The task: find one of 11 crystals that contain aluminium whose minimum direct gap is 1.242 eV, within 0.100 eV. We calculate candidates one by one with PBEsol+D3(BJ) in SIESTA. We take the structures as relaxed with PBEsol. The mean atomic mass needs no new calculation. The table shows it for each candidate.

```
candidate    structure  mean atomic mass (u)
Al3Ga5As4P4        R3m                    53
Al2GaInO6           Cm                    33
GaAlAs2          P-4m2                    62
Al3SbAs2          Imm2                    59
InAlN2           I-42d                    42
AlGa2Sb3          Imm2                    89
Al2GaSbP2        I-4m2                    51
AlP           wurtzite                    29
AlGaO3            C2/m                    29
Al2Ga2AsP3          Pm                    45
Al2GaN3         Cmc2_1                    28
```

For crystals that contain aluminium, earlier results link the two properties: when the mean atomic mass is higher, the minimum direct gap is mostly smaller. We choose candidates with this in mind. We start with Al2GaSbP2. The result is 0.997 eV. The result lies below the target. The next candidate needs a lower mean atomic mass. We take InAlN2 (42 u) and get 1.544 eV. Fit a straight line to the last two results. The target sits at a mean atomic mass of about 47 u. Al2Ga2AsP3, with 45 u, is the best match left and yields 1.304 eV. This crystal meets the target. No further calculation is needed.